Runs with PBEsol in GPAW 26.7.0 were used to locate the pressure at which the density of Lu (hcp) equals 10.52 g/cm³ to within 0.07 g/cm³. We can run the calculations at 0, 2, 4 and 8 GPa and at no other setting.

The first run is at 8 GPa and gives 11.99 g/cm³. So far the value is too high. The next setting follows from the fact that pressure raises the density, which points to 4 GPa. Its result is 11.32 g/cm³. A linear estimate from the last two points puts the target near -0.8 GPa. The closest setting that can be run is 0 GPa, and it gives 10.56 g/cm³. That meets the target within the tolerance, and the search ends there.

Here are all the runs described above, in the order they were made:

| pressure (GPa) | density (g/cm³) |
|---|---|
| 8 | 11.99 |
| 4 | 11.32 |
| 0 | 10.56 |